### Finding the biaxial strain in the (0001) plane that gives NiCl2 (R-3m) a chosen band gap

Using GPAW with r2SCAN, we search for the biaxial strain in the (0001) plane at which the band gap of NiCl2 (R-3m) equals 2.250 eV to within 0.005 eV. The crystal structures used here had been relaxed beforehand with r2SCAN+rVV10. We are restricted here to a fixed set of settings, namely -2, -1, 0, +1 and +2 %.

We start with +1 % and obtain 2.241 eV. The result falls short of the target, and we do not yet know which way to go. So we try 0 %, where the value is 2.213 eV. Since the last change went in the wrong direction, we turn to +2 %, on the opposite side. The result is 2.265 eV. At this point the search stops. The results for +1 % and +2 %, two adjacent settings, enclose the target of 2.250 eV, but neither is within the tolerance, and no setting lies between them. Of the two, +1 % comes closest with 2.241 eV. Interpolating linearly, one would expect the target near +1.4 %.